Target: a band gap of 1.5 eV, within 0.1 eV. The candidates are 11 crystals that contain aluminium. We run PBEsol+D3(BJ) calculations in Quantum ESPRESSO, one crystal after another. The crystal structures were relaxed beforehand with r2SCAN.

For all candidates, the mean atomic mass is known in advance:

| candidate | mean atomic mass (u) |
|---|---|
| AlGa2InAs4 (P-42m) | 72.6 |
| AlIn2AsP2 (P3m1) | 65.6 |
| AlBAs2 (P-3m1) | 46.9 |
| AlN (wurtzite) | 20.5 |
| AlIn2Sb2As (P3m1) | 95.8 |
| Al3Ga2Sb4As (Imm2) | 78.2 |
| Ga3AlAs4 (P-43m) | 67.0 |
| InAlSb2 (P3m1) | 96.3 |
| AlN (R3m) | 20.5 |
| Al3SbAs2 (P3m1) | 58.8 |
| AlP (zinc blende) | 29.0 |

Earlier results for crystals that contain aluminium show a trend. Those with a higher mean atomic mass mostly have a smaller band gap. We use this to guide the choice. For AlGa2InAs4, the first candidate, we get 0.4 eV. Too low. We move to a lower mean atomic mass and try Al3SbAs2 (58.8 u). The result is 0.6 eV. The result is below the target. The next candidate should have a lower mean atomic mass. We take AlBAs2, whose mean atomic mass is 46.9 u, and get 0.0 eV. The rule of thumb fails for AlBAs2. Its result moved away from the target, so the mean atomic mass is not the whole story. Since the value is too low, we look for a lower mean atomic mass. AlN (wurtzite) has 20.5 u. It gives 4.1 eV. From a linear estimate, the target sits at a mean atomic mass of about 37.2 u. AlP (29.0 u) is the closest candidate left. We get 1.5 eV. This crystal meets the target of 1.5 eV within the tolerance. We stop here, after five runs.